# Search over pressure for a chosen lattice parameter a of AlIr (CsCl type)

For AlIr (CsCl type), the pressure giving a lattice parameter a of 2.946 Å, to within 0.003 Å, was sought through a series of calculations with PBEsol in Quantum ESPRESSO 7.5. Calculations could be carried out only at 0, 4, 8, 12 and 16 GPa.

At 0 GPa, the starting point, the result was 2.989 Å. The result up to this point was too high. Because pressure usually shortens the lattice parameters, the setting was changed to 4 GPa. This gave 2.974 Å. The straight line through the two most recent results crossed the target near 11.5 GPa. At 12 GPa, the nearest available setting, the result was 2.946 Å. This met the tolerance, and the search stopped after three runs.

The table below gives every run described above, in the order of execution.

| pressure (GPa) | a (Å) |
|---|---|
| 0 | 2.989 |
| 4 | 2.974 |
| 12 | 2.946 |